Which pressure gives LiCd2Ge (F-43m) the density we want?

The task is to find the pressure at which LiCd2Ge (F-43m) has a density of 6.493 g/cm³, within 0.030 g/cm³, using PBE calculations in GPAW. Runs are possible at 0, 1.5, 3 and 4.5 GPa, and at no other settings.

A first calculation is made at 0 GPa. It returns 6.313 g/cm³. The result so far is too low, and physics points the way: pressure raises the density. Moving accordingly to 1.5 GPa gives 6.501 g/cm³. This lands close enough to the target of 6.493 g/cm³, and the search stops there. Interpolated between the calculated points, the setting for exactly 6.493 g/cm³ comes to about 1.44 GPa.